# Searching crystals that contain indium for a target maximum zone-centre phonon frequency without LO shift

Among 12 crystals that contain indium, we seek one with a maximum zone-centre phonon frequency without LO shift of 409.35 cm⁻¹, allowing a deviation of 20.00 cm⁻¹. Each candidate is calculated separately with PET-OMat-S, using UPET.

Values of the bulk modulus for all candidates, taken from earlier calculations, appear in the following table.

```
candidate   structure  bulk modulus (GPa)
In5Sb2As2P         Cm               44.05
Sc3InC          Pm-3m               95.09
Sc2AlInN4        Cmmm              192.68
InHgPSe           R3m               48.07
AlInBiAs         Pmm2               43.31
ZnInAsTe          R3m               44.16
CrInCoCu         P4mm              110.21
Y3Sc4InN8        Pmmm              165.33
Ga2In3         I4/mmm               36.80
GaIn2Sb2As     Pmn2_1               42.61
ScVInC          P-6m2              102.90
LaInN2         P4/mmm              116.91
```

Earlier results for crystals that contain indium show that those with a higher bulk modulus mostly have a higher maximum zone-centre phonon frequency without LO shift, and this guided the choice of candidates.

Calculating Ga2In3 first yields a maximum zone-centre phonon frequency without LO shift of 115.03 cm⁻¹. The result is too low. A crystal with a higher bulk modulus is chosen next, namely LaInN2, with 116.91 GPa, and the calculation gives 408.44 cm⁻¹. This crystal is the one that was looked for, and the search stopped here.